The aim of this numerical experiment is to find, among 8 crystals of space group P6_3mc that contain antimony, one whose maximum zone-centre phonon frequency without LO shift is 128 cm⁻¹ within 10 cm⁻¹. The maximum zone-centre phonon frequency without LO shift is calculated with PBEsol in VASP, one candidate at a time.

The starting point is the volume per atom of the candidates, taken from earlier calculations and given in the following table.

```
candidate  volume per atom (Å³)
KBeSb                    30.112
KCdSb                    38.359
KSnSb                    35.875
LiBeSb                   16.570
LiCuSb                   17.423
LiMgSb                   23.714
KHgSb                    38.731
KZnSb                    34.404
```

Earlier results for crystals of space group P6_3mc that contain antimony show that those with a larger volume per atom mostly have a lower maximum zone-centre phonon frequency without LO shift, and this guides the choice of the next candidate. For KCdSb, with which the search opens, the result is 158 cm⁻¹. To bring the value down toward the target, a crystal with a larger volume per atom is chosen next: KHgSb, at 38.731 Å³, which gives 128 cm⁻¹. The crystal therefore matches the target within the tolerance and is the one the search was looking for.